We look for a crystal with an elastic constant C11 of 318.3 GPa, give or take 10.0 GPa, among 12 crystals of three elements. Each candidate is calculated in turn with LDA in ABINIT 10.8.3. We start from results that are already available. Earlier calculations give the following values of formation energy for the candidates.

```
candidate,structure,formation energy (eV/atom)
In3As2P,I-4m2,-0.2018
ZrCoP,half-Heusler,-1.1232
Al2SbAs,P-4m2,-0.2821
Al3As2P,I-4m2,-0.5140
LiBeSb,P4/nmm,-0.2450
Ta2PbO6,P-31m,-2.8620
ZrCoAs,half-Heusler,-0.9983
LiCdBi,half-Heusler,-0.2818
Al3SbAs2,I-4m2,-0.3398
NaLi2As,Heusler,-0.6502
ScAl2N3,I-4m2,-1.7441
LiAgS,half-Heusler,-0.7533
```

In crystals of three elements, as earlier results show, the elastic constant C11 mostly decreases as the formation energy becomes higher. This served as our guide in the search.

The search begins with Al3As2P. Its elastic constant C11 is 147.0 GPa.

The last result falls short, so we go to ScAl2N3, where the formation energy is lower (-1.7441 eV/atom). The calculation gives 346.8 GPa.

To bring the value down, we take ZrCoP, which has a higher formation energy (-1.1232 eV/atom). This gives 335.5 GPa.

Since the value is too high, the next choice is ZrCoAs, with a higher formation energy of -0.9983 eV/atom. Its result is 317.0 GPa.

This crystal therefore meets the requirement, which completes the search after four runs.